Here's the question. At what biaxial strain in the (0001) plane does the density of Ba3WO6 (R-3) reach 6.131 g/cm³, within 0.005 g/cm³? We answer it with r2SCAN calculations in VASP 6.6.1. We can't pick any setting we like. We can run at -0.8, 0, +0.8 and +1.6 %, and only there.

First run: 0 %. Result: 6.208 g/cm³. The last value was too high. We know stretching a crystal usually lowers its density. That tells us the side to search. +0.8 % is next, and it gives 6.170 g/cm³.

A linear estimate from the last two runs says about +1.62 %. Closest available is +1.6 %. It gives 6.134 g/cm³. Close enough to 6.131 g/cm³. We can stop.